This search goes through 11 crystals of space group Fd-3m until one reaches a mean nearest-neighbour distance of 2.79 Å within 0.05 Å. Calculations use LDA in GPAW, one candidate at a time.

For all candidates, the mean atomic mass is known in advance:

```
candidate  mean atomic mass (u)
KAlO2                      24.5
Zr3N4                      47.1
SiO2                       20.0
CsAlO2                     48.0
LiAl                       17.0
Nb                         92.9
SnO2                       50.2
TiO2                       26.6
InAg                      111.3
RbAlO2                     36.1
CO2                        14.7
```

In earlier results for crystals of space group Fd-3m, the mean nearest-neighbour distance is mostly larger where the mean atomic mass is higher. The search relies on this within these crystals.

The first candidate is SnO2, with a mean nearest-neighbour distance of 1.89 Å. The value falls short. InAg, with a higher mean atomic mass of 111.3 u, is tried next and gives 2.93 Å. From a linear estimate, the target lies at a mean atomic mass of about 103.1 u. Among the candidates left, Nb is closest with 92.9 u, giving 2.81 Å. With this result, the sought crystal is found and the search is complete.